The search covers 8 crystals of space group P-4m2, with a target band gap of 0.90 eV and a tolerance of 0.04 eV. Calculations are made with PBE in GPAW 26.7.0 with local orbitals, one candidate at a time.

The candidates are listed with their known mean atomic mass.

```
candidate,mean atomic mass (u)
Cd2TeS,96.1
ZrHfO4,55.6
Pb2TeS,143.5
Hg2TeS,140.2
GaAlAs2,61.6
MnHgTe2,127.7
Zn2TeS,72.6
HfTaO4,70.6
```

For crystals of space group P-4m2, earlier calculations indicate that the band gap is mostly smaller where the mean atomic mass is higher. Candidates are selected with this in mind. The first candidate is HfTaO4, with a band gap of 0.00 eV. This is too low, so a crystal with a lower mean atomic mass is taken next: ZrHfO4, with 55.6 u. It gives 4.10 eV. The result is too high. GaAlAs2, whose mean atomic mass is higher at 61.6 u, follows and gives 0.89 eV. With three runs made in total, this crystal is identified as the one sought.